### ScAlN2 (P-4m2): biaxial strain in the (001) plane required for a target minimum direct gap

Runs with PBE0 in VASP are used to locate the biaxial strain in the (001) plane at which the minimum direct gap of ScAlN2 (P-4m2) equals 5.031 eV, within 0.006 eV. Structures: relaxed with PBEsol before these calculations. Available settings for the runs: -2.4, -1.6, -0.8 and 0 %. No other values can be run.

Starting at 0 %, the result is 4.998 eV.
The starting setting was the end of the available range, and its value was too low. The search can move in one direction only. Next: -0.8 %, giving 5.030 eV.
That meets the target 5.031 eV within tolerance. Search stopped after two runs.